Using GPAW 26.7.0 and WC, the band gap of 11 crystals of space group P3m1 that contain selenium is calculated one candidate at a time until a value of 0.55 eV within 0.06 eV is found. All structures had previously been relaxed using PBEsol.

Values of mean atomic mass, already known, are tabulated for the candidates below.

```
candidate   mean atomic mass (u)
MgZn2Se3                    65.3
Cd2SeS                      84.0
TiSnSe                      81.8
Zn2Pb2SeS3                  90.0
Zn5CdTe5Se                  96.4
CdPbTeSe                   131.5
MgCdHgSe3                   95.7
Zn2Hg2SeS3                  88.4
Hg4SeS3                    122.2
Mg3Cd3SeS5                  54.1
Mg4TeSe3                    57.7
```

The choice is guided by earlier results for crystals of space group P3m1 that contain selenium, in which a higher mean atomic mass mostly came with a smaller band gap.

A value of 1.42 eV is calculated for the first candidate, MgZn2Se3. As the last value lies above the target, Zn5CdTe5Se, with a higher mean atomic mass of 96.4 u, follows. It yields 0.39 eV. By linear estimate, the target corresponds to a mean atomic mass of about 91.6 u. The next candidate is therefore Zn2Pb2SeS3, whose mean atomic mass is 90.0 u. It gives 0.61 eV. The crystal sought is thereby found, and no further candidates are examined.